## The minimum direct gap of crystals of four elements and a search for a target value

Using PBE in GPAW, I calculate the minimum direct gap of one candidate at a time until one of 12 crystals of four elements reaches 0.917 eV, within 0.100 eV.

From earlier calculations I already know the formation energy of each candidate:

| candidate | structure | formation energy (eV/atom) |
|---|---|---|
| ZrGeSn2O8 | I-4 | -1.982 |
| InTl2AgCl6 | P-3m1 | -0.983 |
| Sc2TaNbO8 | C2 | -3.086 |
| LaYAl2O6 | R32 | -3.243 |
| MgAlInO4 | Imma | -2.334 |
| Al2In2BP5 | Cm | -0.288 |
| CuAuHgI4 | P222 | -0.298 |
| ScNbPb2O6 | Amm2 | -2.298 |
| MgPb4Se2S3 | Cm | -0.683 |
| Ge2SnTe2S | Cm | -0.188 |
| Hf2VAlO8 | I-4 | -2.952 |
| NaYZnN2 | I4mm | -0.543 |

Earlier results on crystals of four elements link a higher formation energy to a smaller minimum direct gap in most cases, and I rely on that when picking candidates.

I start with Ge2SnTe2S, whose minimum direct gap comes out as 0.599 eV. Too low, so the next candidate should have a lower formation energy. I pick NaYZnN2, with -0.543 eV/atom, which gives 0.964 eV. So this is the crystal the search was after, and I stop here.